The task is to find the biaxial strain in the (001) plane at which KLaSiS4 (P2_1/m) has a volume per atom of 26.5 Å³, allowing a deviation of 0.1 Å³. To do so, we perform calculations with r2SCAN in VASP. It should be kept in mind that runs are possible at -1.2, 0, +1.2 and +2.4 % and at no other settings.

A first calculation is made at 0 %. The result is 26.0 Å³. Our result is too low, and we use what is known to decide the next step. As stretching a crystal usually gives it more volume, the appropriate setting is +1.2 %. With it we obtain 26.5 Å³. This completes the search: +1.2 % gives 26.5 Å³, which meets the target. It took two runs in all.